The question was at which pressure the density of GaInO3 (I4/mcm) would be 7.076 g/cm³, with a tolerance of 0.030 g/cm³. It was answered by runs with SevenNet-l3i5 in SevenNet. At no setting other than 0, 3, 6, 9 and 12 GPa was a run possible.

A first calculation at 0 GPa yielded 6.908 g/cm³. The value so far was too low. Since pressure raises the density, the next run used 3 GPa, which gave 7.059 g/cm³. With 7.059 g/cm³ at 3 GPa, the target of 7.076 g/cm³ was met after two runs.